Out of 10 crystals that contain tantalum, which one has a minimum direct gap of 1.64 eV, within 0.10 eV? We calculate minimum direct gap one candidate at a time with PBEsol in the unnamed code.

From earlier calculations we already know the formation energy for every candidate. The table lists them.

\begin{tabular}{lrr}
\hline
candidate & structure & formation energy (eV/atom) \\
\hline
LiTaO3 & R-3c & -2.75 \\
KLaTaInO6 & P4mm & -2.62 \\
Ba2TaInO6 & P4/mmm & -2.71 \\
LaMg2TaO6 & C2/m & -2.87 \\
LaTaO4 & Pmn2\_1 & -3.08 \\
TaVO4 & Cmc2\_1 & -2.46 \\
ScTaO4 & P-4m2 & -3.14 \\
YMg2TaO6 & P4/mmm & -2.32 \\
Sr3Ta2O8 & R-3m & -3.00 \\
Ta2NbVO10 & Pmm2 & -2.61 \\
\hline
\end{tabular}

Looking at earlier results for crystals that contain tantalum, we see that a higher formation energy usually comes with a smaller minimum direct gap. That tells us where to look.

The first candidate is LiTaO3, which gives 3.33 eV. Too high. Next is TaVO4, whose formation energy is higher at -2.46 eV/atom, and it gives 0.68 eV. From a straight line through the last two results, the target sits at about -2.57 eV/atom in formation energy. Nearest of the remaining candidates is Ta2NbVO10 (-2.61 eV/atom), which gives 1.63 eV. This crystal fits, and the search ends after three runs.